We searched for the pressure at which the minimum direct gap of MgTe (wurtzite) equals 2.761 eV to within 0.020 eV. All runs used PBE+D3(BJ)+SOC as implemented in SIESTA. The crystal structures had been relaxed beforehand with a different method, PBEsol. Only the settings 0, 1, 2, 3 and 4 GPa can be computed.

The starting point was 1 GPa, which gave 2.528 eV. The result fell short of the target. A second run at 2 GPa was needed to see which way to move, and it gave 2.647 eV. The last two runs define a straight line that meets the target at roughly 3.0 GPa. The nearest setting we could use was 3 GPa, and it gave 2.758 eV. This lies within the tolerance of the target value. No further runs are needed.